We seek the biaxial strain in the (100) plane at which Si2GeN4 (Pm) attains a minimum direct gap of 3.499 eV, within 0.020 eV, using PBE calculations in VASP 6.6.1. Calculations are, however, available only at -1.2, 0, +1.2 and +2.4 %, so the answer must be drawn from these settings alone.

A first calculation at 0 % produces 3.636 eV. This is too high, and a single run does not show in which direction to proceed, so a second run is made at -1.2 %. It gives 3.727 eV. The last step went the wrong way, so the next run is at +1.2 %, on the other side. It gives 3.499 eV. With the target met to within the tolerance, nothing further is required.